**Ba4Sb2O (I4/mmm): the strain along [110] under uniaxial stress required for a prescribed volume per atom**

We sought the strain along [110] under uniaxial stress at which the volume per atom of Ba4Sb2O (I4/mmm) reaches 35.97 Å³, within 0.05 Å³, using PBE+D3(BJ) calculations in SIESTA 5.4.2. Runs can be carried out only at -3, -1.5, 0, +1.5 and +3 %, with no intermediate settings.

The first run, at 0 %, gives 35.43 Å³.

So far the value is too low. It is known that stretching a crystal usually gives it more volume, and the search therefore continues with +1.5 %, for which we obtain 35.71 Å³.

A straight line through the last two runs reaches the target at about +2.9 %. The nearest available setting is +3 %, which gives 35.99 Å³.

This agrees with the target of 35.97 Å³ within the tolerance, and the search therefore ends here.